The search covers 12 films with (001) faces that contain oxygen and seeks an electron affinity of 3.9 eV, within 0.1 eV, using PBE in CP2K for one candidate after another. The crystal structures come from an earlier relaxation with a different method, PBEsol.

For each candidate, the band gap is already known from earlier calculations:

```
candidate      crystal structure                     film  band gap (eV)
HfTiO4(001)              P-42_1m                    6.2 Å            3.3
BaSrSnO4(001)                  –  13 Å, Sr at the surface            2.5
GeO2(001)                   Pbcn                    7.2 Å            2.0
MgTi2O5(001)                Cmcm                    5.0 Å            2.7
NbAlO4(001)                 C2/m                    6.2 Å            3.7
MnWO4(001)                  P2/c                   10.0 Å            1.1
AlGaO3(001)                 C2/m                    5.6 Å            2.1
ZrGeO4(001)               I4_1/a                   10.5 Å            3.9
BiVO4(001)                I4_1/a                    8.7 Å            1.9
HfO2(001)                      –   10 Å, O at the surface            3.7
ZnO(001)               rock salt                    4.3 Å            0.8
TaAlO4(001)                 C2/m                    6.2 Å            4.4
```

Earlier results for films with (001) faces that contain oxygen show that those with a larger band gap mostly have a smaller electron affinity. This guides the choice of candidates.

The search starts with ZnO(001), whose electron affinity comes out at 4.3 eV.

Since the value lies above the target, the search picks MnWO4(001), whose band gap of 1.1 eV is larger. It gives 4.3 eV.

That is too high, so the next candidate has a larger band gap: BiVO4(001), with a band gap of 1.9 eV. It gives 5.3 eV.

With BiVO4(001), the result drifts away from the target, so the rule based on the band gap does not hold here. Since the value lies above the target, the search picks HfTiO4(001), whose band gap of 3.3 eV is larger. It gives 3.9 eV.

The search ends here, after four runs, with this crystal as the answer.